**Tuning the density of NbVMoO8 (Cm) by strain along [001] under uniaxial stress**

For NbVMoO8 (Cm), we look for the strain along [001] under uniaxial stress that gives a density of 4.12 g/cm³ within 0.01 g/cm³. The density is calculated with PBEsol, using Quantum ESPRESSO. The available settings are -1, 0, +1 and +2 %. Values between them cannot be run.

At 0 %, the first run gives 4.18 g/cm³. The next run uses +2 % and gives 4.12 g/cm³. This choice follows from two facts: the value so far is too high, and stretching a crystal usually lowers its density. This is within the tolerance, so the search ends.